For MgSiO3 (R-3), the strain along [0001] under uniaxial stress is varied until the band gap comes to 5.994 eV within 0.010 eV. Runs use Quantum ESPRESSO with PBE. The structures were relaxed beforehand with PBEsol. Only the settings -2, -1, 0, +1 and +2 % are available for runs.

A first run at -2 % yields 6.214 eV.
The first run used an end of the available range and gave a value above the target. Only settings on one side remain, so -1 % is run next. It gives 6.198 eV.
Not far enough yet. The run at +1 %, further in the same direction, gives 6.095 eV.
A straight line through the last two runs reaches the target at about +3.0 %. The nearest available setting, +2 %, gives 5.989 eV.
This is within the tolerance, so the search ends.